Among 16 point defects in crystals that contain silicon, one with a maximum gap near the Fermi level of 3.178 eV, within 0.200 eV, is to be found. Candidates are calculated one at a time with HISS in the unnamed code. Known distance to the site's neighbours of the candidates, from previous calculations:

| candidate | crystal structure | defect | mean distance to neighbours (Å) |
|---|---|---|---|
| MgSiO3 | Cmcm | B-doped, cell of 60 atoms | 1.9546 |
| Ag2SiTe3 | Cmc2_1 | Au-doped, cell of 36 atoms | 2.7491 |
| TiFe4Si3 | P4/mmm | Sn-doped, cell of 32 atoms | 2.4398 |
| Si3N4 | P6_3/m | Au-doped, cell of 42 atoms | 2.0130 |
| WSi2 | P6_222 | 16.7% Sn | 2.7034 |
| Mg2SiO4 | P-3m1 | Ga-doped, cell of 42 atoms | 1.8272 |
| Y2Si2O7 | P2_1/m | Ga-doped, cell of 44 atoms | 1.7961 |
| BaSi2 | Pnma | Mn-doped, cell of 24 atoms | 2.6104 |
| CaSiO3 | cubic perovskite | Bi-doped, cell of 40 atoms | 2.0282 |
| SiSn6O8 | F-43m | 16.7% Ge | 1.8529 |
| In2Si2O7 | C2/m | Hg-doped, cell of 33 atoms | 2.2737 |
| SiC | P6_3mc | W-doped, cell of 32 atoms | 2.0174 |
| SiO2 | I-42d | Ge-doped, cell of 24 atoms | 2.3935 |
| BeAg2SiS4 | I-4 | Sn-doped, cell of 40 atoms | 2.3748 |
| HfSiO4 | I4_1/amd | 25% V | 2.1052 |
| Si | Cmcm | Mo-doped, cell of 36 atoms | 2.4570 |

Among point defects in crystals that contain silicon, a larger distance to the site's neighbours has mostly gone with a smaller maximum gap near the Fermi level in earlier results. The choice is guided by this. The first candidate is W-doped SiC, with a maximum gap near the Fermi level of 1.310 eV. Since the last value falls short of the target, a candidate with a smaller distance to the site's neighbours is chosen. Ga-doped Mg2SiO4 (1.8272 Å) gives 6.151 eV. The last two results, joined by a straight line, point to a distance to the site's neighbours of about 1.9440 Å. Nearest among those left is B-doped MgSiO3 (1.9546 Å), which gives 5.062 eV. To bring the result down, Au-doped Si3N4 is calculated next, with a larger distance to the site's neighbours of 2.0130 Å. It gives 3.220 eV. The crystal sought has been found.